Searching among films with (11-20) faces for a given maximum atomic spin moment

Among 15 films with (11-20) faces, one with a maximum atomic spin moment of 3.9 μB, within 0.2 μB, is sought. Candidates are calculated one at a time with LDA in CP2K 2026.2. All structures had first been relaxed, using PBEsol. Earlier calculations give the density of states near the Fermi level of each candidate:

| candidate | crystal structure | film | DOS within 0.2 eV of the Fermi level (states/eV per atom) |
|---|---|---|---|
| MnCrTe2(11-20) | P-3m1 | 8.2 Å | 0.551 |
| MnSiSb2(11-20) | P3m1 | 8.1 Å | 0.619 |
| CoCu2Ag(11-20) | P3m1 | 3.9 Å | 0.668 |
| ZnCrTe2(11-20) | R-3m | 7.9 Å | 0.425 |
| Fe3Ge2(11-20) | P-6m2 | 3.9 Å | 1.059 |
| Cr2SbTe(11-20) | P-6m2 | 8.0 Å | 0.574 |
| Ti3V10Mo2C10(11-20) | – | 7 Å, Mo at the surface | 0.775 |
| CrB2(11-20) | P6/mmm | 7.4 Å | 0.612 |
| CrSb(11-20) | NiAs type | 5.9 Å | 0.623 |
| CrMo3C2N2(11-20) | P-3m1 | 4.2 Å | 0.749 |
| Zr2Ti3V10C10(11-20) | – | 7 Å, Zr at the surface | 0.771 |
| MnCdSeS(11-20) | R3m | 5.7 Å | 0.349 |
| MnCoGe(11-20) | P6_3/mmc | 4.0 Å | 0.877 |
| KTiSe2(11-20) | R3m | 7.5 Å | 0.445 |
| ZrCrCN(11-20) | P3m1 | 9.1 Å | 0.747 |

Among films with (11-20) faces, a higher density of states near the Fermi level mostly goes with lower values of maximum atomic spin moment, according to earlier results. The search uses this.

The first result, for Zr2Ti3V10C10(11-20), is 0.0 μB. Too low. Moving to a lower density of states near the Fermi level, the next candidate is MnCdSeS(11-20) (0.349 states/eV per atom), which yields 4.6 μB. A straight line through the last two results puts the target at a density of states near the Fermi level of about 0.413 states/eV per atom. Of the crystals left, ZnCrTe2(11-20) comes nearest (0.425 states/eV per atom), and it gives 4.3 μB. Linear estimate from the last two results: a density of states near the Fermi level of about 0.526 states/eV per atom. Next is MnCrTe2(11-20), nearest at 0.551 states/eV per atom, giving 4.2 μB. The value is too high, so Cr2SbTe(11-20) is tried next for its higher density of states near the Fermi level of 0.574 states/eV per atom. It gives 3.8 μB. That meets the target of 3.9 μB, and the search stops after five runs.